Among 9 crystals with the cubic perovskite structure that contain fluorine, the one with a maximum zone-centre phonon frequency without LO shift of 285.85 cm⁻¹, within 6.00 cm⁻¹, is sought. Candidates are calculated one after another with PBE, using Quantum ESPRESSO 7.5.

The table below lists the mean nearest-neighbour distance of each candidate as obtained in earlier calculations.

| candidate | mean nearest-neighbour distance (Å) |
|---|---|
| KNiF3 | 2.2034 |
| BaLiF3 | 2.1899 |
| CaLiF3 | 2.0354 |
| MgAgF3 | 2.1584 |
| KZnF3 | 2.2317 |
| CsMgF3 | 2.3015 |
| RbMgF3 | 2.2358 |
| KMgF3 | 2.1929 |
| RbZnF3 | 2.2658 |

For crystals with the cubic perovskite structure that contain fluorine, a larger mean nearest-neighbour distance has in earlier results usually been accompanied by a lower maximum zone-centre phonon frequency without LO shift. The next candidate was selected accordingly.

The search begins with CaLiF3, which gives 539.57 cm⁻¹.

This result is too high, so a crystal with a larger mean nearest-neighbour distance is taken next: RbZnF3, with 2.2658 Å. It gives 337.90 cm⁻¹.

The result lies above the target, so CsMgF3, whose mean nearest-neighbour distance is larger at 2.3015 Å, is calculated next. It yields 287.57 cm⁻¹.

Its value lies within the tolerance, and it is thus the crystal sought.